The goal is an electronic permittivity of 8.1, within 0.2. There are 9 crystals that contain carbon to choose from, and each is calculated with PBEsol in the unnamed plane-wave code only when needed.

Known from earlier calculations, the minimum direct gap of each candidate is given in the following table.

| candidate | minimum direct gap (eV) |
|---|---|
| CuSeCN (P6_3mc) | 1.803 |
| MgCN2 (R-3m) | 4.493 |
| GeC (P3m1) | 3.141 |
| MgZn3C4N8 (R-3m) | 2.528 |
| AgCSN (R3m) | 2.507 |
| GeSiC2 (P3m1) | 3.689 |
| CO2 (P2_1/c) | 6.280 |
| TiSiC2 (R3m) | 1.356 |
| HfSi4C5 (I-4) | 1.908 |

To pick the next candidate, we use a trend seen in earlier results for crystals that contain carbon: a larger minimum direct gap mostly comes with a lower electronic permittivity. First, GeSiC2 is calculated, giving 7.6. Too low. A smaller minimum direct gap is needed, so GeC (3.141 eV) is next, giving 8.1. This crystal matches the target of 8.1 within the tolerance, so it is the one we were looking for.